The task is to find a crystal among 12 crystals that contain zirconium whose effective hole mass is 0.34 mₑ. A deviation of 0.01 mₑ is allowed. We calculate one candidate after another with rev-vdW-DF2 in VASP. The band gap of each candidate was calculated earlier. The next table gives these values.

```
candidate   structure  band gap (eV)
Zr2TiS6          C2/m           0.35
ZrSnCl6         P-31m           2.35
ZrSnF6           P2/c           4.09
Zr4HfPtS12       C2/m           0.84
ZrS2           P6_3mc           0.88
ZrSn2SeS5        P3m1           0.55
ZrPtS4           P2/m           0.59
ZrSeS            P2/m           0.30
ZrNCl            R-3m           1.75
Zr2HfS6         P-31m           0.78
ZrSnS4          P-3m1           0.79
ZrHfSn2S8          Pm           0.84
```

Among crystals that contain zirconium, a larger band gap mostly goes with a larger effective hole mass. This is known from earlier results. It guides the choice of candidates. The first calculation is for ZrPtS4. It gives 0.57 mₑ. This is too high. So we pick a crystal with a smaller band gap: ZrSeS, with 0.30 eV. It gives 0.34 mₑ. The result is close enough to the target. This crystal is the answer.